### Finding a crystal with a wanted effective electron mass among crystals that contain magnesium

Here we look for a crystal with an effective electron mass of 0.098 mₑ, within 0.020 mₑ, among 16 crystals that contain magnesium. One candidate at a time is calculated with PBEsol using Quantum ESPRESSO 7.5. Here is the band gap of every candidate, taken from earlier calculations:

| candidate | band gap (eV) |
|---|---|
| MgZn2CdTe4 (Pm) | 1.0 |
| Mg3HgSeS3 (P3m1) | 1.2 |
| Mg3HgSe4 (Pm) | 1.1 |
| Mg5Te4S (R3m) | 1.8 |
| MgZnGa4O8 (F-43m) | 2.8 |
| MgZn2CdO4 (Ima2) | 0.9 |
| NaLiMgGeO4 (C2/m) | 3.1 |
| La4MgZnO8 (Cmmm) | 1.4 |
| La2MgGeO6 (R-3) | 4.4 |
| MgZn6O7 (R3m) | 0.8 |
| Mg4SbNCl2 (I-4m2) | 0.5 |
| MgAlSe2I (P2/m) | 1.0 |
| Mg2CdN2 (P-3m1) | 0.5 |
| MgB2H8 (P4_2nm) | 5.1 |
| Ca2MgZnI2N2 (Cmm2) | 0.6 |
| Mg3ZnS4 (R-3m) | 1.7 |

Here a trend helps: among crystals that contain magnesium, a larger band gap mostly goes with a larger effective electron mass, according to earlier results. This guides which candidate to try next.

The first candidate is MgZnGa4O8, and its effective electron mass comes out as 0.258 mₑ.

Because the result is too high, we choose Mg3ZnS4, whose band gap of 1.7 eV is smaller. Its result is 0.327 mₑ.

This time the rule of thumb did not hold: Mg3ZnS4 took us further from the target. Clearly the band gap is not the only factor, so we go on. Because the result is too high, we choose Mg3HgSe4, whose band gap of 1.1 eV is smaller. Its result is 0.135 mₑ.

That is too high, so next is a crystal with a smaller band gap: MgZn2CdTe4, at 1.0 eV. It gives 0.092 mₑ.

This is the crystal we were looking for, so the search is finished.